## Screening of crystals of four elements for a target effective electron mass

Among 14 crystals of four elements, we seek a crystal whose effective electron mass equals 0.47 mₑ to within 0.02 mₑ. Candidates are calculated one after the other with MS2, using GPAW. All calculations use structures relaxed beforehand with PBE. The following table lists the candidates together with their minimum direct gap, taken from earlier calculations.

```
candidate     structure  minimum direct gap (eV)
GaCuAsCl     I2_12_12_1                    0.462
ZrTi2SnO8          Imm2                    2.217
KLi4Ag3S4         P-43m                    1.195
Li2TaNbO6          P4/m                    2.643
Ba2TiPbO6          Amm2                    1.408
MgZnCdS3           P3m1                    2.051
Mg3Zn2CdTe6        P3m1                    1.351
Al3SbAsP           P3m1                    1.147
NaLi4Ag3S4        P-43m                    1.302
Li4InAg3S4        P-43m                    1.204
K2Na2PBr           P4mm                    0.593
Mg3Zn2CdS6         P3m1                    2.299
NaLiBrCl            R3m                    5.239
Mg5HgTe4Se2        P3m1                    0.969
```

For crystals of four elements, previous calculations indicate that the effective electron mass is mostly larger where the minimum direct gap is larger. The candidates are selected on this basis. The search begins with Mg3Zn2CdS6. Its effective electron mass is 0.22 mₑ. Since the value is too low, the search moves to a larger minimum direct gap and takes Li2TaNbO6 (2.643 eV), which yields 0.47 mₑ. The crystal sought has thereby been found, after two runs in total.